## Selecting a crystal by band gap from among crystals that contain potassium

Target: a band gap of 1.02 eV, within 0.10 eV, among 13 crystals that contain potassium. Candidates are calculated sequentially with PBE in GPAW 26.7.0.

For reference, the table below lists the formation energy of every candidate, taken from earlier calculations.

```
candidate	formation energy (eV/atom)
RbK2Cr2AgO8 (P-3m1)	-1.7818
KScHf2O6 (Pmm2)	-3.0399
KTi2BiSe6 (P4/mmm)	-0.7110
KAs4ClO6 (P6/mmm)	-1.3084
KLiTa2O6 (R32)	-2.5987
K5AgS3 (P-62m)	-0.8258
K4Na4Si3GeAs8 (C2)	-0.3732
KSiSn2P3 (Pmc2_1)	-0.2069
KAuS5 (Ibam)	-0.3444
K6HgTe4 (P6_3mc)	-0.9264
KI (CsCl type)	-1.5415
K2TaNbSe6 (Pmm2)	-0.8010
K4ZnP2 (R-3m)	-0.4189
```

The search draws on a trend seen in earlier results for crystals that contain potassium, where a higher formation energy mostly comes with a smaller band gap.

The first candidate is KLiTa2O6, with a calculated band gap of 2.51 eV.

Too high. The next choice is KI, whose formation energy of -1.5415 eV/atom is higher, and it yields 3.27 eV.

This goes against expectation: KI brings the value further from the target, so factors other than the formation energy play a part. The search proceeds. Since the value is too high, KSiSn2P3 is tried next because of its higher formation energy of -0.2069 eV/atom. Its result is 1.08 eV.

That matches the target within the tolerance, and the search stops.